To identify the share of Ni replaced by Pd giving a density of 8.585 g/cm³ (tolerance 0.030 g/cm³) for Fe2CoNi (Pmma), we performed EAM calculations in LAMMPS 22 Jul 2025 at several settings. Runs are available at 0, 25, 50 and 75 % and at no other settings.

The first run, at 50 %, gives 8.789 g/cm³.
Since the first value is above the target and its dependence on the setting is not yet known, a second run at 25 % was made. The result is 8.586 g/cm³.
This lies within the tolerance, and the search ends here.